The aim here is to find the biaxial strain in the (0001) plane at which CoNiRu (P3m1) attains a volume per atom of 11.70 Å³, to within 0.03 Å³. The answer comes from calculations with PBEsol, run in VASP. Calculations are available only at the following settings: 0, +1, +2 and +3 %.

Starting at 0 % gives a value of 11.53 Å³. It is well established that stretching a crystal usually gives it more volume. As the current result was too low, the setting +2 % was the sensible next choice, and it returned 11.87 Å³.

A linear estimate from the two most recent results points to roughly +1.0 %. The closest setting that can be used is +1 %, and it yields 11.70 Å³. With this result inside the tolerance, the search is complete after three runs.